A volume per atom of 20.633 Å³, within 0.070 Å³, was sought for CaLiGaAs2 (P3m1) by varying the biaxial strain in the (0001) plane. All runs were performed with PBEsol in Quantum ESPRESSO. No settings other than -3.6, -2.4, -1.2 and 0 % can be used in the calculations.

The calculation at 0 %, the first of the series, gave 20.803 Å³. Because stretching a crystal usually gives it more volume, a value that is too high indicates on which side the next setting should lie. Accordingly, −2.4 % was tried, with a result of 20.086 Å³. With the target enclosed by the runs at −2.4 % and 0 %, the setting −1.2 % was chosen in between. It yielded 20.445 Å³. Between −1.2 % and 0 %, two neighbouring settings, the target of 20.633 Å³ is passed, but neither result lies within the tolerance. The nearer one belongs to 0 % and amounts to 20.803 Å³. On a straight line between the two, the target would be reached at about −0.6 %.